Among 15 crystals that contain tantalum, we look for a formation energy of −0.403 eV/atom within 0.030 eV/atom, computing each candidate with PET-OMat-S in UPET. For each candidate, the mean nearest-neighbour distance is known from earlier calculations. The table lists these values.

| candidate | mean nearest-neighbour distance (Å) |
|---|---|
| TaNbBi2 (Imm2) | 2.88 |
| TaWSi2Ge2 (Amm2) | 2.69 |
| TaCo2Ir (P4/mmm) | 2.64 |
| TaNbCr2C2 (P3m1) | 2.05 |
| Ta3Al5 (P4/mmm) | 2.77 |
| ZrTa2Co8Ir (Cm) | 2.56 |
| TaNb2WMo (Amm2) | 2.78 |
| Ta6C5 (C2/m) | 2.15 |
| TaMo3 (Fm-3m) | 2.77 |
| TaNbMoSi6 (P222_1) | 2.56 |
| TiTaW2 (P4/mmm) | 2.78 |
| TaMo4 (Fmmm) | 2.73 |
| TaNbCN (R-3m) | 2.21 |
| Ti2TaAl12Mo (P4/mmm) | 2.71 |
| TaNbN2 (P4/mmm) | 2.22 |

For crystals that contain tantalum, earlier results link a larger mean nearest-neighbour distance with a higher formation energy in most cases. The next choice relies on this.

1. For Ta3Al5, the first candidate, we obtain a formation energy of −0.215 eV/atom.
2. The result lies above the target. We move to a smaller mean nearest-neighbour distance and choose TaCo2Ir (2.64 Å), which yields −0.402 eV/atom.

This crystal matches the target of −0.403 eV/atom, and the search stops after two runs.